### Finding a target substitution energy among point defects in crystals that contain nitrogen

We look for a crystal with a substitution energy of 4.415 eV, allowing 0.300 eV, among 14 point defects in crystals that contain nitrogen. One candidate at a time is calculated with MACE-MPA-0+D3(BJ) in MACE. Earlier calculations give the change in volume per atom for every candidate, as listed below.

| candidate | crystal structure | defect | change in volume (%) |
|---|---|---|---|
| Si2N2O | Cmc2_1 | Se-doped, cell of 30 atoms | 3.57 |
| Y3InN4 | R-3m | Sn-doped, cell of 32 atoms | -0.71 |
| ZnN2O6 | Pa-3 | Au-doped, cell of 36 atoms | 3.36 |
| Si2SnN4 | Cc | C-doped, cell of 28 atoms | 0.80 |
| Si2GeN4 | Cc | C-doped, cell of 28 atoms | 1.15 |
| Sc5AlN6 | P2/m | C-doped, cell of 24 atoms | 1.30 |
| Al2Ga2P3N | C2 | O-doped, cell of 32 atoms | 0.44 |
| ScAl2InN4 | I-4 | Pb-doped, −1% biaxial strain in the (001) plane, cell of 32 atoms | 0.90 |
| Al4Ga2P3N3 | P3m1 | In-doped, cell of 48 atoms | 0.71 |
| Y3AlN4 | R-3m | Ge-doped, cell of 32 atoms | 4.94 |
| Zn2GaNO2 | Cmc2_1 | Pb-doped, cell of 36 atoms | 3.20 |
| ZrCdN2 | R-3m | S-doped, cell of 28 atoms | 3.31 |
| GaIn2N3 | P6_3mc | O-doped, cell of 36 atoms | -0.10 |
| Al3NO3 | R-3m | Ge-doped, cell of 28 atoms | 9.26 |

To choose among the candidates, we use what earlier results for point defects in crystals that contain nitrogen show: a larger change in volume per atom mostly comes with a higher substitution energy.

The first calculation, for Ge-doped Y3AlN4, gives a substitution energy of 5.859 eV. Because this is too high, we try Au-doped ZnN2O6, which has a smaller change in volume per atom (3.36 %), and obtain 3.525 eV. The last two points, on a straight line, reach the target at a change in volume per atom near 3.96 %. The nearest candidate still untried is Se-doped Si2N2O (3.57 %), which gives 4.498 eV. With this result the search is complete, and this is the crystal that was looked for.